At which biaxial strain in the (0001) plane does the in-plane stress of La2Te2S (R-3m) come to -1.6 GPa, within 0.2 GPa? The following runs with r2SCAN+D3(BJ) in VASP 6.6.1 settle this. Only the settings -3, -1.5, +1.5 and +3 % can be used for runs.

The first run, at -3 %, gives -2.1 GPa. So far the result is too low, and more stretching needs more tensile stress. The search therefore moves to -1.5 %, on the side that corrects this, and obtains -1.0 GPa. At this point the search has run out of settings to try. The results for -3 % and -1.5 %, which sit next to each other, lie on either side of -1.6 GPa, but both fall outside the tolerance. We report -3 % as the closest, with -2.1 GPa, and note that linear interpolation would place the target near -2.3 %.